Screening crystals that contain gallium for a given elastic constant C33

The question was which of these 14 crystals that contain gallium reaches an elastic constant C33 of 317.43 GPa, give or take 10.00 GPa. I worked through them one by one with MACE-MPA-0+D3(BJ) in MACE. Here is the volume per atom for each candidate, taken from earlier calculations:

```
candidate	volume per atom (Å³)
GaAlN2 (P3m1)	10.955
AlGaIn2Se6 (P-6m2)	24.361
Y2AlGaO6 (R-3)	10.658
Sc2GaInO6 (R3)	11.541
Na2GaH4ClO4 (P4/nmm)	12.115
AlGaIn3Sb5 (R3m)	32.285
Ga8Te3Se3S2 (P3m1)	25.891
Ga2In3As3P2 (R3m)	25.298
Zn2AlGaIn2O8 (R3m)	11.706
Sc4Al2GaInO12 (R3)	10.696
Al2GaInSe6 (R3)	21.600
Al2GaIn3N6 (P3m1)	13.164
AlGa4Sb5 (I-4m2)	28.735
YGaIn2O6 (R3)	12.502
```

From what we already know about crystals that contain gallium, a lower elastic constant C33 usually comes with a larger volume per atom. That guided the next pick.

The first crystal I calculated was Na2GaH4ClO4, which gave 49.56 GPa. Too low. Next I took Y2AlGaO6, whose volume per atom is smaller (10.658 Å³), and got 321.97 GPa. So this one fits, and I did not need to look further.